# Screening of crystals of two elements for a set effective electron mass

Among 10 crystals of two elements, a crystal with an effective electron mass of 1.00 mₑ, within 0.03 mₑ, is sought. Each effective electron mass comes from a PBE calculation in the unnamed plane-wave code, done one candidate after another. For the candidates, earlier calculations provide the band gap listed here.

```
candidate             band gap (eV)
TiO2 (C222_1)                   3.3
TiO2 (P3_221)                   3.4
Si9Ge (R3m)                     0.6
Si3N4 (Fd-3m)                   3.3
Li2Te (antifluorite)            2.5
Si5Ge3 (P-43m)                  0.5
Ta2O5 (Pbam)                    3.0
GeC (R-3m)                      0.5
Nb2O5 (Pbam)                    2.5
Ge3N4 (P31c)                    1.9
```

The choice is guided by earlier results for crystals of two elements: those with a larger band gap mostly have a larger effective electron mass.

Ge3N4 is the first candidate. Its effective electron mass is 0.24 mₑ. Too low. Next comes TiO2 (P3_221), whose band gap is larger at 3.4 eV, and it gives 1.19 mₑ. Drawing a straight line through the last two results points to a band gap of about 3.1 eV. Ta2O5, with 3.0 eV, is nearest among those left and gives 0.74 mₑ. TiO2 (C222_1) follows, as its band gap of 3.3 eV is larger and the last result was too low. The result is 1.03 mₑ. Here the result falls within the tolerance, identifying this crystal as the one looked for.